Calculations with LDA in CP2K were run on one candidate at a time to find which of 13 films with (10-10) faces had an electron affinity of 4.281 eV, within 0.040 eV. Before these calculations, the structures had been relaxed with PBEsol. Earlier calculations had already given band gap for every candidate. These values are listed below.

```json
[
  {"candidate": "GaSb(10-10)", "crystal structure": "wurtzite", "film": "11.2 Å", "band gap (eV)": 0.37},
  {"candidate": "VAlC2(10-10)", "crystal structure": "P6_3mc", "film": "5.7 Å", "band gap (eV)": 0.39},
  {"candidate": "SiC(10-10)", "crystal structure": "P6_3mc", "film": "10.7 Å, H-capped", "band gap (eV)": 2.62},
  {"candidate": "GaAs(10-10)", "crystal structure": "wurtzite", "film": "3.5 Å", "band gap (eV)": 1.66},
  {"candidate": "GaN(10-10)", "crystal structure": "–", "film": "8 Å, Ga at the surface", "band gap (eV)": 1.64},
  {"candidate": "Pb3Te2Se(10-10)", "crystal structure": "P-3m1", "film": "7.8 Å", "band gap (eV)": 0.50},
  {"candidate": "ZnS(10-10)", "crystal structure": "P6_3mc", "film": "4.4 Å", "band gap (eV)": 0.63},
  {"candidate": "AlAs(10-10)", "crystal structure": "wurtzite", "film": "17.4 Å", "band gap (eV)": 1.53},
  {"candidate": "Zn2SeS(10-10)", "crystal structure": "P6_3mc", "film": "16.8 Å", "band gap (eV)": 1.43},
  {"candidate": "ScGaN2(10-10)", "crystal structure": "R-3m", "film": "3.6 Å", "band gap (eV)": 0.94},
  {"candidate": "InAs(10-10)", "crystal structure": "wurtzite", "film": "11.1 Å", "band gap (eV)": 0.53},
  {"candidate": "AlInCu2O4(10-10)", "crystal structure": "P-3m1", "film": "5.3 Å", "band gap (eV)": 0.61},
  {"candidate": "AlGa2N3(10-10)", "crystal structure": "–", "film": "8 Å, Al at the surface", "band gap (eV)": 1.83}
]
```

Candidates were picked using a trend seen in earlier results for films with (10-10) faces, where those with a larger band gap mostly showed a smaller electron affinity.

Pb3Te2Se(10-10) was calculated first and gave 4.410 eV.

The value was too high. The search moved to a larger band gap with ZnS(10-10) (0.63 eV), which gave 4.256 eV.

With a result within the tolerance around the target of 4.281 eV, this crystal was taken as the match after two runs.